Looking for the biaxial strain in the (001) plane that gives VCrB7C (Pm) a volume per atom of 7.601 Å³ (within 0.010 Å³). Using MACE-MPA-0 in MACE 0.3.16. Settings are limited to 0, +0.75, +1.5 and +2.25 %. Other values cannot be run.

Started at 0 %. Result: 7.513 Å³. Value too low at this point. Stretching a crystal usually gives it more volume, so we try +1.5 % next. The run gives 7.679 Å³. A line through the last two points hits the target near +0.80 %. Closest option is +0.75 %. Got 7.596 Å³. This is within the tolerance of the target. The search ends.

Full list of runs, in sequence:

```
strain (%)  volume per atom (Å³)
0                          7.513
1.5                        7.679
0.75                       7.596
```